### Films that contain oxygen selected by work function

This section identifies which of 12 films that contain oxygen has a work function of 4.76 eV, within 0.08 eV. The work function is calculated for one candidate at a time with PBEsol in the unnamed plane-wave code.

The table below lists the mean nearest-neighbour distance of each candidate, taken from earlier calculations.

```json
[
  {"candidate": "NaCoO2(11-20)", "crystal structure": "R-3m", "film": "10.1 Å", "mean nearest-neighbour distance (Å)": 1.9801},
  {"candidate": "Sr2FeCuSO3(100)", "crystal structure": "P4/nmm", "film": "5.8 Å", "mean nearest-neighbour distance (Å)": 2.1203},
  {"candidate": "Ca3V3S2O7(100)", "crystal structure": "–", "film": "8 Å, S at the surface", "mean nearest-neighbour distance (Å)": 1.9792},
  {"candidate": "Sr2VO4(001)", "crystal structure": "I4/mmm", "film": "6.3 Å", "mean nearest-neighbour distance (Å)": 2.1168},
  {"candidate": "Sr2NbRuO6(100)", "crystal structure": "I4/m", "film": "11.1 Å", "mean nearest-neighbour distance (Å)": 2.0488},
  {"candidate": "Zr13Hf2O10(10-11)", "crystal structure": "–", "film": "12 Å, Hf at the surface", "mean nearest-neighbour distance (Å)": 2.1787},
  {"candidate": "ZrHfCO(11-20)", "crystal structure": "R3m", "film": "8.1 Å", "mean nearest-neighbour distance (Å)": 2.1767},
  {"candidate": "Rh2WO6(001)", "crystal structure": "P4_2/mnm", "film": "4.5 Å", "mean nearest-neighbour distance (Å)": 1.9163},
  {"candidate": "TaNb2WO8(010)", "crystal structure": "Cmm2", "film": "3.5 Å", "mean nearest-neighbour distance (Å)": 1.9530},
  {"candidate": "LiGaCo2O4(010)", "crystal structure": "C2/m", "film": "4.2 Å", "mean nearest-neighbour distance (Å)": 1.8146},
  {"candidate": "Mg3CuO4(110)", "crystal structure": "–", "film": "12 Å, Cu at the surface", "mean nearest-neighbour distance (Å)": 2.0508},
  {"candidate": "LiFeO2(11-20)", "crystal structure": "R-3m", "film": "5.6 Å", "mean nearest-neighbour distance (Å)": 1.9012}
]
```

In earlier work on films that contain oxygen, crystals with a larger mean nearest-neighbour distance were mostly found to have a smaller work function. The search uses this tendency to select candidates. The search begins with Sr2NbRuO6(100), whose work function comes out as 4.02 eV. This is too low, so a crystal with a smaller mean nearest-neighbour distance is taken next: Ca3V3S2O7(100), whose mean nearest-neighbour distance is 1.9792 Å. It gives 4.80 eV. This crystal thus meets the target of 4.76 eV within the tolerance and ends the search after two runs.